In this example, the question is which of 13 crystals of three elements has a Young's modulus of 78.2 GPa, within 9.0 GPa. We calculate the Young's modulus for one candidate at a time, using MACE-MPA-0 in MACE. The table below collects the volume per atom for all candidates, known from earlier calculations.

<table>
<tr><th>candidate</th><th>structure</th><th>volume per atom (Å³)</th></tr>
<tr><td>Ge2SiN4</td><td>spinel</td><td>9.6</td></tr>
<tr><td>CdSnP2</td><td>R3m</td><td>26.5</td></tr>
<tr><td>GePb3C2</td><td>Cm</td><td>22.7</td></tr>
<tr><td>Ge3Pb2C5</td><td>C2</td><td>14.3</td></tr>
<tr><td>Na6S5O</td><td>P3</td><td>22.7</td></tr>
<tr><td>Hf2VRu</td><td>P4/mmm</td><td>17.6</td></tr>
<tr><td>Mn3Cr3Bi2</td><td>P-6m2</td><td>16.7</td></tr>
<tr><td>VAlO3</td><td>R32</td><td>9.6</td></tr>
<tr><td>Sn3SeS2</td><td>P-3m1</td><td>26.0</td></tr>
<tr><td>AlSb3P4</td><td>Pmm2</td><td>22.8</td></tr>
<tr><td>Ni5Pd3B4</td><td>Cm</td><td>10.7</td></tr>
<tr><td>TaVN2</td><td>P-6m2</td><td>9.9</td></tr>
<tr><td>GePb4C3</td><td>Amm2</td><td>21.8</td></tr>
</table>

For crystals of three elements, earlier results show a common pattern: when the volume per atom is larger, the Young's modulus is mostly lower. Let's use that to pick candidates. First on the list is VAlO3, which gives a Young's modulus of 217.7 GPa. The value lies above the target. A crystal with a larger volume per atom is therefore next: Mn3Cr3Bi2, whose volume per atom is 16.7 Å³. It gives 80.0 GPa. This is the crystal we were looking for, so the search is finished.